**Screening crystals of three elements by Debye temperature**

Among 17 crystals of three elements I want to find one with a Debye temperature of 524 K, within 20 K. The Debye temperature is computed with PBEsol in VASP for one candidate after another. The table below lists the mean nearest-neighbour distance of every candidate, taken from earlier calculations.

```
candidate         structure  mean nearest-neighbour distance (Å)
RuWO5                  Amm2                               1.8800
Al3AsP2               I-4m2                               2.3892
ScInO3     cubic perovskite                               2.1717
HfWC2                P4/mmm                               2.2180
LaRu2P2              I4/mmm                               2.4950
LaY2N3                P-3m1                               2.4757
B2PN                   P3m1                               1.6892
Ta3NbN4                  C2                               2.2048
NaIO4                I4_1/a                               1.9140
SiCO4                I4_1md                               1.4160
Na2CdPb               F-43m                               3.1832
V2GaC                  R-3m                               2.1743
Cd2SeO                P-4m2                               2.3756
KCdSb                P4/nmm                               3.1473
Li3NbO4               I-42m                               1.8990
LiCoSe2                R-3m                               2.4645
Sr3PCl3               Pm-3m                               2.9793
```

I rely on a pattern seen earlier for crystals of three elements: those with a larger mean nearest-neighbour distance mostly show a lower Debye temperature. To begin, I calculate NaIO4 and obtain a Debye temperature of 269 K. That is too low, so I turn to a crystal with a smaller mean nearest-neighbour distance: SiCO4, at 1.4160 Å. It gives 748 K. Drawing a straight line through the two latest points, I expect the target at a mean nearest-neighbour distance of about 1.6489 Å. I take B2PN, at 1.6892 Å, the nearest one left, and obtain 1234 K. With B2PN the value went the wrong way, contrary to the rule of thumb. Clearly the mean nearest-neighbour distance does not decide everything, and the search continues. Since the value lies above the target, I choose a crystal with a larger mean nearest-neighbour distance. This is Li3NbO4 (1.8990 Å), which gives 460 K. A linear estimate from the last two runs gives a mean nearest-neighbour distance of about 1.8817 Å. The closest candidate still available is RuWO5, at 1.8800 Å, and it comes out at 525 K. That meets the target 524 K within the tolerance, so the search ends with this crystal.